This page follows a search among 9 crystals that contain sulfur for a formation energy of -1.8982 eV/atom, within 0.0400 eV/atom. Each candidate gets its own PBEsol calculation in Quantum ESPRESSO.

The following table gives the volume per atom of the candidates, taken from earlier calculations.

```json
[
  {"candidate": "ZnHgSeSO8 (Pm)", "volume per atom (Å³)": 12.504},
  {"candidate": "SnPb2S3 (P-3m1)", "volume per atom (Å³)": 24.957},
  {"candidate": "Pb3SeS2 (I4/mmm)", "volume per atom (Å³)": 26.566},
  {"candidate": "Hf2SN2 (P6_3/mmc)", "volume per atom (Å³)": 13.987},
  {"candidate": "Li2GeS3 (Cc)", "volume per atom (Å³)": 19.948},
  {"candidate": "Nb2AlCoS2 (Pm)", "volume per atom (Å³)": 14.793},
  {"candidate": "Sn3TeSeS (I4mm)", "volume per atom (Å³)": 27.269},
  {"candidate": "SiGeS2O2 (C2)", "volume per atom (Å³)": 19.051},
  {"candidate": "Ag2SeS (R-3m)", "volume per atom (Å³)": 18.482}
]
```

Among crystals that contain sulfur, a larger volume per atom mostly goes with a higher formation energy, according to earlier results. This guides which candidate we try.

The first candidate is Pb3SeS2, and its formation energy comes out as -0.5485 eV/atom.

Since the value is too high, we try Hf2SN2, which has a smaller volume per atom (13.987 Å³). It gives -1.9204 eV/atom.

That makes this crystal the one we want, and we stop here.